# Screening crystals of space group R3 by band gap

Here the question is which of 15 crystals of space group R3 has a band gap of 3.735 eV, within 0.200 eV. To answer it, I calculate the band gap with PBE0 in VASP 6.6.1, one crystal at a time. Before these calculations, I relaxed the crystal structures with PBEsol. I do not need to calculate the mean atomic mass. It is known for all candidates and listed here.

| candidate | mean atomic mass (u) |
|---|---|
| MgZn2O3 | 33.8 |
| Ge3Sn3N8 | 49.0 |
| ScAlGa2Se6 | 68.5 |
| Mg2TiGeO6 | 26.5 |
| Lu3GaO6 | 69.1 |
| Zr3Ge3N8 | 43.1 |
| Y3GaO6 | 43.2 |
| ScAlGaInO6 | 35.2 |
| Cd2GeSnO6 | 51.2 |
| TiPbBi2O6 | 76.9 |
| ScGa2InO6 | 39.5 |
| Y3ScO6 | 40.8 |
| Ru4Te5Se3 | 106.6 |
| Ga2InBiO6 | 55.9 |
| TiFe2PbO6 | 46.3 |

Earlier results for crystals of space group R3 show that those with a higher mean atomic mass mostly have a smaller band gap. I use this to guide my choice.

First I calculate Y3GaO6, which gives 6.686 eV. Too high, so the next candidate should have a higher mean atomic mass. I pick TiPbBi2O6, with 76.9 u, which gives 3.698 eV. That matches the target of 3.735 eV, and I stop after two runs.